Tuning WMoSe4 (C2/m) to a wanted minimum direct gap by varying the strain along [010] under uniaxial stress

At what strain along [010] under uniaxial stress does WMoSe4 (C2/m) reach a minimum direct gap of 1.20 eV, to within 0.01 eV? Calculations with optB88-vdW in CP2K can settle this. The crystal structures were relaxed beforehand with PBE+D3(BJ), not with the method used for these values. The choice is limited to -4.5, -3, -1.5 and 0 %, so any answer has to be one of those.

The run at 0 % is the starting point, and it yields 1.24 eV. Too high on the first try, and that try was already at one end of the range. So the remaining candidates all lie on one side, and the next run uses -1.5 %, giving 1.20 eV. That meets the target within the tolerance, and the search ends here.